Which share of As replaced by Sb gives AlAs (rock salt) a lattice parameter a of 5.707 Å? We accept any result within 0.020 Å. To find out, we run OFR2 calculations in VASP. Keep in mind that only a few settings are available. They are 0, 25, 50, 75 and 100 %.

First we try 50 %. We obtain 5.497 Å. The result is below the target. We do not yet know the direction to move. We try 25 % and get 5.383 Å.

The last two runs define a straight line. That line hits the target near 96 %. We run at 100 %, the nearest setting, and obtain 5.698 Å. This value lies within the tolerance. The search ends after three runs.

Let us gather all the runs in one place. The table below shows them in the order they were made.

\begin{tabular}{lr}
\hline
share replaced (\%) & a (Å) \\
\hline
50 & 5.497 \\
25 & 5.383 \\
100 & 5.698 \\
\hline
\end{tabular}